Among 12 crystals of space group C2/m, we look for one with a longitudinal speed of sound of 4.2 km/s, to within 0.2 km/s. Candidates are calculated one after another with PBEsol in the unnamed code.

The following table lists the volume per atom of each candidate, known from earlier calculations.

| candidate | volume per atom (Å³) |
|---|---|
| CaMgSe2 | 27.5 |
| MgNb2O6 | 12.3 |
| Y2Sc2InN5 | 12.7 |
| Al2NiRh | 13.0 |
| Ti3TaMn4 | 13.0 |
| W2S3O3 | 20.5 |
| Fe2Ni4Pt3 | 12.3 |
| YAl4N5 | 9.7 |
| YIn4N5 | 12.9 |
| Ba2Sn3O8 | 16.1 |
| VMoSi4 | 12.9 |
| YGa4N5 | 10.5 |

For crystals of space group C2/m, earlier results indicate that the longitudinal speed of sound is mostly lower where the volume per atom is larger. The choice of candidates follows this trend.

The first candidate is YAl4N5. Its longitudinal speed of sound comes out at 8.8 km/s. The last result is too high, so the next candidate has a larger volume per atom: CaMgSe2, with 27.5 Å³. It gives 4.3 km/s. This is the crystal that was looked for. The search took two runs.